Target formation energy: -0.46 eV/atom, within 0.10 eV/atom. Candidates: 12 crystals of four elements. Calculated one by one, SevenNet-l3i5, SevenNet 0.13.0. Earlier calculations give the volume per atom of each candidate. They are listed below.

| candidate | structure | volume per atom (Å³) |
|---|---|---|
| Y2Hf2InN5 | R-3m | 14.279 |
| BaCuRuAs2 | I-4m2 | 21.150 |
| Ba2TaSnO6 | P4/mmm | 14.750 |
| TiTaSi2Ge2 | C2 | 15.382 |
| HfTaSnC | P3m1 | 19.539 |
| MnAl4NiIr2 | Cmmm | 13.357 |
| Al2Cd4AuIr | R3m | 20.464 |
| SrSc2TiO6 | R32 | 12.921 |
| InCu7Ag2Sn2 | P3m1 | 15.576 |
| Ni3Ag2PdSn2 | Pm | 15.623 |
| Hf2Co4Si3Ge | Amm2 | 13.662 |
| TaCrCN | R3m | 10.082 |

We pick using a trend seen before in crystals of four elements. Those with a larger volume per atom mostly have a higher formation energy. The trend is not assumed beyond crystals of four elements.

First calculation, Ba2TaSnO6: -2.54 eV/atom.

Under target, so larger volume per atom next. Candidate Al2Cd4AuIr, volume per atom 20.464 Å³. Result: -0.13 eV/atom.

Linear estimate: volume per atom near 19.682 Å³. Nearest remaining candidate is HfTaSnC, at 19.539 Å³. Got 0.48 eV/atom.

HfTaSnC does not follow the rule. Other factors besides volume per atom matter. Going on. Over target, so smaller volume per atom next. Candidate Ni3Ag2PdSn2, volume per atom 15.623 Å³. Result: -0.11 eV/atom.

Over target, so smaller volume per atom next. Candidate TiTaSi2Ge2, volume per atom 15.382 Å³. Result: -0.43 eV/atom.

So this crystal meets the target of -0.46 eV/atom. Search finished after five runs.